# Searching crystals that contain carbon for a wanted volume per atom

Here we ask which of 13 crystals that contain carbon comes within 0.40 Å³ of a volume per atom of 11.38 Å³. Calculations with PBE+D3 in CP2K are run for one candidate after another. For every candidate, the mean atomic mass is known in advance and listed below.

| candidate | structure | mean atomic mass (u) |
|---|---|---|
| Ag2CO3 | P2_1/m | 46 |
| Si3SnC4 | P-43m | 31 |
| La6ZnSiC2 | P4/mmm | 95 |
| MgB2C2 | P-3m1 | 14 |
| Li2Sn2C3 | R3m | 41 |
| Ge7C | Cm | 65 |
| Al4C3 | R-3m | 21 |
| SiPbC2 | P6_3mc | 65 |
| SiC | Pmma | 20 |
| SiC | R-3m | 20 |
| GeSn2C | R3m | 81 |
| ZnCO3 | R-3c | 25 |
| Si2GeSnC2 | P3m1 | 45 |

We can use what earlier results tell us about crystals that contain carbon. In these, the ones with a higher mean atomic mass mostly also have a larger volume per atom, and this steers the search.

Our first calculation is for Ge7C, with a result of 20.58 Å³.

The result is above the target. We therefore move to a lower mean atomic mass and try Al4C3 (21 u), which gives 11.38 Å³.

That makes this crystal the one we wanted, and the search is done.